This entry tracks a search for the thickness of a film with (10-10) faces that brings the minimum direct gap of InN (wurtzite) to 0.477 eV, within 0.020 eV, using r2SCAN calculations in the unnamed plane-wave code. Bear in mind that we can only look at 6.1, 9.2, 12.3 and 15.3 Å, since those are the settings for which runs can be done here.

At 12.3 Å, the starting point, the result is 0.348 eV. Too low so far, and one point is not enough to choose a direction. The second run, at 15.3 Å, gives 0.286 eV. That moved away from the target. Going the other way, to 9.2 Å, gives 0.470 eV. That meets the target within the tolerance, which ends the search after three runs.